The question is at which pressure the mean nearest-neighbour distance of TlPbI3 (cubic perovskite) reaches 3.1766 Å. A tolerance of 0.0100 Å is allowed. Calculations with PBE in Quantum ESPRESSO 7.5 answer it. We can run the calculation at 0, 2, 4 and 6 GPa, and at no other setting.

A run at 0 GPa comes first. It returns 3.4311 Å. The value so far is too high. We know that pressure usually brings the atoms closer together. The next setting is therefore 2 GPa. It gives 3.3165 Å.

A linear estimate puts the target at about 4.4 GPa. The closest setting we can use is 4 GPa. This yields 3.2387 Å. Draw a straight line through the last two points. It meets the target near 5.6 GPa. At 6 GPa, the closest setting, we get 3.1793 Å. This is within the tolerance. The search ends.